## Tuning the lattice parameter b of MgGe2SnN4 (Cm) by pressure

We ask at which pressure the lattice parameter b of MgGe2SnN4 (Cm) reaches 5.49 Å, within 0.01 Å, and answer with r2SCAN calculations in VASP 6.6.1. Runs are available at 0, 5, 10 and 20 GPa and at no other setting.

A first calculation at 0 GPa gives 5.60 Å. With the value too high, the study turns to the side that the physics favours, because pressure usually shortens the lattice parameters. It runs 10 GPa and obtains 5.47 Å.

The runs at 0 GPa and 10 GPa enclose the target. We choose 5 GPa in between and obtain 5.53 Å. No available setting meets the tolerance. The neighbouring settings 5 GPa and 10 GPa bracket the target of 5.49 Å, yet both miss it. Of the two, 10 GPa comes closest at 5.47 Å. Linear interpolation places the target at about 8.3 GPa.